Finding the pressure that gives GaN (wurtzite) the band gap I want

To find the pressure at which GaN (wurtzite) has a band gap of 3.224 eV (within 0.020 eV), I ran a series of G0W0@PBE calculations with VASP 6.6.1. The crystal structures were relaxed beforehand with PBE. We can run the calculation at 0, 3, 6 and 9 GPa and at no other setting.

Starting at 0 GPa, the calculation yields 2.821 eV. The first run used the setting at the very end of the range, and its result was too low, so the search continued with the settings on the only side left, beginning with 6 GPa. It gave 3.110 eV. A straight line through the last two runs reaches the target at about 8.4 GPa. The nearest available setting is 9 GPa, which gives 3.234 eV. The result is within the tolerance, which ends the search after three runs.